The question addressed is which of 8 crystals that contain chlorine reaches an elastic constant C13 of 7.84 GPa, within 1.00 GPa. The elastic constant C13 is obtained candidate by candidate from PBEsol calculations in CP2K. Values of the formation energy from earlier calculations are listed below for all candidates.

```json
[
  {"candidate": "BaSnPCl", "structure": "R3m", "formation energy (eV/atom)": -1.1950},
  {"candidate": "GeSnPCl", "structure": "R3m", "formation energy (eV/atom)": -0.3263},
  {"candidate": "KHCl2", "structure": "I4/mcm", "formation energy (eV/atom)": -1.3993},
  {"candidate": "Pb2SbCl", "structure": "P3m1", "formation energy (eV/atom)": -0.3786},
  {"candidate": "Li3Cl2F", "structure": "I4/mmm", "formation energy (eV/atom)": -2.1726},
  {"candidate": "SrSnPCl", "structure": "R3m", "formation energy (eV/atom)": -1.2268},
  {"candidate": "RbClO4", "structure": "P4_2/nmc", "formation energy (eV/atom)": -0.6411},
  {"candidate": "SnPbPCl", "structure": "R3m", "formation energy (eV/atom)": -0.4533}
]
```

Since earlier results for crystals that contain chlorine show a higher elastic constant C13 mostly where the formation energy is higher, the candidates are chosen with this in view.

For SrSnPCl, the first candidate, the elastic constant C13 comes out as 13.86 GPa. As the result exceeds the target, the next candidate should have a lower formation energy. KHCl2, at -1.3993 eV/atom, is chosen and yields 7.80 GPa. The search among the crystals is therefore complete, with this crystal meeting the target of 7.84 GPa.